## Finding the biaxial strain in the (0001) plane that gives TiNbAl2Ru4 (R-3m) a chosen density

Here we search for one setting. What biaxial strain in the (0001) plane brings the density of TiNbAl2Ru4 (R-3m) to 8.633 g/cm³? We accept any result within 0.010 g/cm³. The runs use VASP with r2SCAN. Our choice is limited to -1, -0.5, 0, +0.5 and +1 %. Any other setting is outside what we can compute.

Run one, at +0.5 %, gives 8.688 g/cm³. So far the value is too high. Since stretching a crystal usually lowers its density, the search moves to +1 %. That run gives 8.638 g/cm³. This is close enough to the target of 8.633 g/cm³. We stop here.